Biaxial strain in the (001) plane and the density of GaCdCu (Pmmm)

For GaCdCu (Pmmm), the biaxial strain in the (001) plane is sought that gives a density of 7.83 g/cm³ to within 0.01 g/cm³. Each setting is evaluated with PBEsol in Quantum ESPRESSO. Runs can be carried out at -2.25, -1.5, -0.75 and 0 %, and at no other settings.

The search begins at 0 %, where the result is 7.75 g/cm³. Given that stretching a crystal usually lowers its density, and that the present value is too low, the setting -1.5 % follows. Its result is 7.91 g/cm³.

The last two runs, joined by a straight line, point to roughly -0.75 %. Since -0.75 % is the nearest setting available, it is calculated next and gives 7.82 g/cm³. With this value inside the tolerance, no further runs are needed.